At which biaxial strain in the (0001) plane does the maximum zone-centre phonon frequency without LO shift of MoSnS4 (P-6m2) come to 414.08 cm⁻¹, within 2.00 cm⁻¹? We answered this with LDA calculations in CP2K 2026.2. Only -2, -1, 0, +1 and +2 % are available as settings for the runs.

We started at 0 %. This gives 432.68 cm⁻¹.

Too high. The next run, at +2 %, shows which way to go: it gives 414.92 cm⁻¹. This lies within the tolerance, which ends the search after two runs.